# Selecting among crystals of three elements by minimum direct gap

The search covers 9 crystals of three elements for a minimum direct gap of 2.275 eV ± 0.200 eV. Each candidate is calculated separately with rMS-RPBEl in VASP 6.6.1. Earlier calculations provide the following formation energies for the candidates.

```
candidate  structure  formation energy (eV/atom)
MgCdS2          P3m1                       −0.99
InBN2           P3m1                        0.34
Al2BP3          Imm2                       −0.43
MgHgS2          P3m1                       −0.73
Ca2SiO4       I4/mmm                       −2.75
Ga2BP3          Imm2                       −0.29
AlBN2           P3m1                       −0.82
Ba2SiO4       I4/mmm                       −2.53
GaBN2           P3m1                       −0.31
```

Earlier results for crystals of three elements mostly pair a higher formation energy with a smaller minimum direct gap. The next candidate is chosen on that basis.

First run: MgHgS2, giving 0.991 eV. To raise the value, MgCdS2 (formation energy −0.99 eV/atom, so lower) is tried: 2.364 eV. The target is met within the tolerance, and this crystal ends the search.